The aim is to find the biaxial strain in the (001) plane that gives KMgH3 (cubic perovskite) a minimum optical phonon frequency of 191.4 cm⁻¹, within 0.5 cm⁻¹. This is worked out with a series of calculations using PBEsol in VASP 6.6.1. The choice is limited to the settings that can actually be calculated, namely -0.75, 0, +0.75 and +1.5 %.

We start at +0.75 % and get 185.8 cm⁻¹. That lies below the target. To see which way to go, a second run is made at 0 %, and it gives 189.4 cm⁻¹. On a straight line through the last two points, the target sits at about -0.42 %. The closest setting available is -0.75 %, with a result of 191.5 cm⁻¹. This meets the target of 191.4 cm⁻¹ within the tolerance, so no further runs are needed. In all, the search took three runs.